# Finding the strain along [0001] under uniaxial stress that gives BaGa2H2 (P-3m1) a chosen volume per atom

At which strain along [0001] under uniaxial stress does the volume per atom of BaGa2H2 (P-3m1) reach 17.41 Å³, within 0.03 Å³? This section answers the question with PET-MAD-S 1.6 calculations in UPET 0.3.1. The runs can only be made at the following settings: -3, -1.5, 0, +1.5 and +3 %.

A first calculation at 0 % yields 17.51 Å³. We know that stretching a crystal usually gives it more volume. With the current value too high, this points to -3 % as the next setting, which gives 17.19 Å³. If we draw a straight line through the last two results, it meets the target at roughly -0.9 %. We use the closest setting, -1.5 %, and obtain 17.35 Å³. Since -1.5 % and 0 % are neighbours and their results bracket 17.41 Å³ without either being close enough, no setting satisfies the tolerance. We report -1.5 % as the closest, with 17.35 Å³, and note that linear interpolation gives about -0.9 % for the target.